We look for a transverse speed of sound of 3.299 km/s, within 0.040 km/s, among 10 crystals of three elements. The candidates are calculated one after the other with PET-OMat-S, run in UPET 0.3.1.

Earlier calculations give the mean nearest-neighbour distance of each candidate. The table below lists these values.

| candidate | structure | mean nearest-neighbour distance (Å) |
|---|---|---|
| MgHgS2 | I-42d | 2.4989 |
| VGa3O7 | R3m | 1.8258 |
| Hf3Ti4N7 | Immm | 2.1571 |
| Ca3TaO4 | Pm-3m | 2.3491 |
| CoNi6Pd | P4/mmm | 2.4810 |
| Mg3CdO4 | Cm | 2.0217 |
| Ni5RhMo2 | Amm2 | 2.5409 |
| MgBe3Te4 | P-43m | 2.5287 |
| TiTaSi2 | Pmmm | 2.6000 |
| Co3Ni2Pt | I4_1/amd | 2.4997 |

In earlier results for crystals of three elements, crystals with a larger mean nearest-neighbour distance mostly show a lower transverse speed of sound. The choice of candidate follows this trend. Our first calculation is for Mg3CdO4. The transverse speed of sound is 3.114 km/s. Too low. To bring the value up, we move to a smaller mean nearest-neighbour distance. The next candidate is VGa3O7 with 1.8258 Å, and it gives 3.327 km/s. This crystal meets the target of 3.299 km/s. The search took two runs.